This search aims to find the strain along [11-20] under uniaxial stress at which Fe (hcp) attains a maximum zone-centre phonon frequency without LO shift of 290.3 cm⁻¹, to within 0.6 cm⁻¹, using PET-OMAD-S calculations in UPET 0.3.1. Runs were possible at -3, -1.5, 0, +1.5 and +3 % and at no other settings, which limits the question to these points.

At 0 %, the initial run gives 294.9 cm⁻¹.

The result lies above the target, and with only one run the direction is unknown, so a second run follows at −3 %, giving 288.4 cm⁻¹.

Following a linear estimate of about −2.1 % from the last two runs, we take the closest available setting, −1.5 %, which gives 291.6 cm⁻¹.

Although the results for the adjacent settings −3 % and −1.5 % enclose the target of 290.3 cm⁻¹, both lie outside the tolerance, so the search found no suitable setting. The closest is −1.5 %, with 291.6 cm⁻¹, and a straight-line estimate puts the crossing at about −2.1 %.

For reference, the runs discussed so far are gathered below in the sequence in which they were performed.

| strain (%) | max. phonon at Γ, no LO shift (cm⁻¹) |
|---|---|
| 0 | 294.9 |
| −3 | 288.4 |
| −1.5 | 291.6 |